Finding the pressure that gives Ba2CuSe3 (P-6) the wanted lattice parameter a

The question addressed here is at which pressure the lattice parameter a of Ba2CuSe3 (P-6) reaches 7.2434 Å, within 0.0070 Å, and calculations with the unnamed code at the PBEsol level are used to answer it. Because runs can be performed only at 0, 1.5, 3 and 4.5 GPa, the discussion that follows is confined to these settings.

Starting at 0 GPa, one obtains 7.3571 Å. The result so far was too high, and since pressure usually shortens the lattice parameters, the next run used 3 GPa, which gave 7.2449 Å. This lies within the tolerance, and the search ended there.